The minimum direct gap of 11 crystals that contain palladium is calculated one by one with r2SCAN in the unnamed code until one comes to 2.1 eV within 0.1 eV.

The table lists the formation energy of every candidate, taken from earlier calculations.

| candidate | formation energy (eV/atom) |
|---|---|
| Nb2Pd3Se8 (Pbam) | −0.7294 |
| Hf4PdPt3Ge4 (P-43m) | −0.9962 |
| BaPdS3 (P6_3/mmc) | −1.1190 |
| Rb4Ni3Pd3S8 (C2) | −0.8898 |
| ScPdSb (half-Heusler) | −1.1546 |
| PdPt3TeS3 (Pm) | −0.4246 |
| Li2PdO2 (Immm) | −1.5004 |
| Li2PdS2 (Immm) | −1.0183 |
| ThPdSn (half-Heusler) | −0.9618 |
| K2PdCl4 (P4/mmm) | −1.6236 |
| BaPdO3 (P6_3/mmc) | −1.6417 |

Within crystals that contain palladium, earlier data link a higher formation energy with a smaller minimum direct gap in most cases. This guides the choice, and the rule is not applied beyond crystals that contain palladium.

Starting with Rb4Ni3Pd3S8, the calculated minimum direct gap is 1.2 eV. The result falls short of the target. Next is Li2PdO2, whose formation energy is lower at −1.5004 eV/atom, and it gives 2.2 eV. This crystal is the one sought, and the search ends after two runs.